Among 12 crystals of four elements, I wanted one with a longitudinal speed of sound of 6.23 km/s, to within 0.20 km/s. The longitudinal speed of sound was calculated with SevenNet-l3i5 in SevenNet 0.13.0 for one candidate at a time.

The volume per atom of each candidate is already known from earlier calculations, and I list it in the table below.

```
candidate	volume per atom (Å³)
Ti2WMoSi4 (Pmm2)	14.919
Ti2NbP2C (P3m1)	13.784
AlGa2P2N (Imm2)	16.874
ZrTaSiC (R3m)	15.059
NaYZr2O6 (Pmm2)	15.428
NiPd3Ir2Si3 (Pm)	13.852
RbLaRu2O6 (P4/mmm)	12.861
SiGeP2O (Cc)	18.255
ZrHfNb2O8 (C222)	14.130
Mn2Cd2Te3Se (P3m1)	25.416
NaLiY2Te4 (Cm)	30.701
Li4ZrTiO6 (C2)	9.685
```

I chose the next candidate using a trend from earlier results for crystals of four elements: where the volume per atom is larger, the longitudinal speed of sound is mostly lower.

The first candidate is Li4ZrTiO6, and its longitudinal speed of sound comes out as 7.07 km/s. Too high. I moved to RbLaRu2O6, whose volume per atom is larger at 12.861 Å³, and got 6.12 km/s. RbLaRu2O6 meets the target with 6.12 km/s, after two runs.